ZrAsBr (single layer): strain along the line at right angles to a shortest lattice vector under uniaxial stress required for a given mean nearest-neighbour distance

At which strain along the line at right angles to a shortest lattice vector under uniaxial stress does the mean nearest-neighbour distance of ZrAsBr (single layer) come to 2.6518 Å, within 0.0004 Å? This is determined by calculations with LDA in Quantum ESPRESSO. The available settings are limited to -1.2, 0, +1.2 and +2.4 %, and no runs are possible in between.

The first run, at -1.2 %, gives 2.6448 Å. Status: the value is too low. It is known that stretching a crystal usually moves its atoms apart. Setting 0 % lies on the side this indicates, and its result is 2.6518 Å. This agrees with the target within tolerance, which ends the search.